Pressure needed to reach a target density in Nb3Sn (Cu3Au type)

The task is to find the pressure at which Nb3Sn (Cu3Au type) has a density of 8.90 g/cm³, to within 0.02 g/cm³. The calculations use r2SCAN in VASP. Calculations are available only at the following settings: 0, 1.5, 3 and 6 GPa.

Run one is made at 0 GPa. It gives 8.83 g/cm³.

The value so far is too low. Since pressure raises the density, the next setting to try is 3 GPa, which gives 8.99 g/cm³.

The last two results, joined by a straight line, reach the target at about 1.3 GPa. Taking the nearest available setting, 1.5 GPa, gives 8.91 g/cm³.

Since this lies within the tolerance, the search is finished.